For GePb3C2 (P3m1), the pressure is sought at which the density equals 9.37 g/cm³ within 0.02 g/cm³. All runs use PBEsol+SOC in the unnamed code. Calculations are available only at the following settings: 0, 1, 2 and 3 GPa.

The search begins at 3 GPa, with a result of 9.51 g/cm³.

The value so far is too high. Since pressure raises the density, the next setting is 2 GPa, on the side this points to. It gives 9.38 g/cm³. With that, the result lies within the tolerance, and the search stops after two runs.